# The band gap across crystals of space group Cm that contain sulfur and the crystal closest to a target

The task: find, among 11 crystals of space group Cm that contain sulfur, a crystal whose band gap is 0.7 eV within 0.1 eV. We run HSE06@PBE in GPAW, one candidate at a time. Before these calculations, the structures had been relaxed with r2SCAN+D3(BJ).

Listed below is the known mean atomic mass for each of the candidates.

| candidate | mean atomic mass (u) |
|---|---|
| HfPtSnS6 | 76 |
| Sb6Te4Se4S | 106 |
| W3TeSe2S3 | 104 |
| HfSn2SeS5 | 73 |
| Al8Te2Se3S3 | 50 |
| WSeS | 98 |
| BiSb3Te3S3 | 105 |
| Bi3SbTeSe3S2 | 118 |
| Al6Te2Se3S | 57 |
| Ga4Se3S | 68 |
| GaIn3Te2SeS | 98 |

In earlier results for crystals of space group Cm that contain sulfur, the band gap was mostly smaller where the mean atomic mass was higher. This tells us which candidate to try next. We start with HfPtSnS6: 2.0 eV. That is too high, so the next pick has a higher mean atomic mass: Bi3SbTeSe3S2, at 118 u. It gives 0.6 eV. This is the crystal we were after, found after two runs.